### Finding a chosen band gap among sheets that contain platinum

Using GPAW with PBE+D3(BJ), candidates among 12 sheets that contain platinum are calculated one by one until one has a band gap of 0.854 eV, within 0.050 eV.

Listed here: mean nearest-neighbour distance for every candidate, taken from earlier calculations.

| candidate | form | mean nearest-neighbour distance (Å) |
|---|---|---|
| Tl2Pt4Bi3I3 | 2 layers | 2.7639 |
| Pt3Te2Se4 | single layer | 2.5783 |
| TiPtTe3S | single layer | 2.5442 |
| HfPtS4 | single layer | 2.4468 |
| PtSnSeS3 | single layer | 2.4470 |
| Pt2TeSeS2 | 2 layers | 2.4955 |
| PtSe2 | turned 180°, Se over Se | 2.5164 |
| VPt2Se6 | 2 layers | 2.4776 |
| Pt2SnS6 | single layer | 2.4158 |
| PtPBr | 3 layers | 2.4828 |
| PtBrCl | single layer | 2.5608 |
| Pt2TeSe3 | 3 layers | 2.5663 |

Guide for the choice: in earlier results for sheets that contain platinum, a larger mean nearest-neighbour distance mostly comes with a smaller band gap.

Starting with PtPBr, the band gap comes out at 0.547 eV. The result is below target. Next comes HfPtS4, whose mean nearest-neighbour distance is smaller at 2.4468 Å, and it gives 0.824 eV. Match found. The search ends with this crystal.